We look for the biaxial strain in the (11-20) plane that brings the volume per atom of MgO (wurtzite) to 11.85 Å³, with a tolerance of 0.02 Å³. The calculations use r2SCAN as implemented in VASP. The calculations are limited to a fixed set of settings, namely 0, +1, +2 and +3 %.

A first calculation at 0 % yields 11.73 Å³. It is well established that stretching a crystal usually gives it more volume. With the current value too low, the sensible next choice is +1 %, and it yields 11.84 Å³. That is within the tolerance, so the search stops here.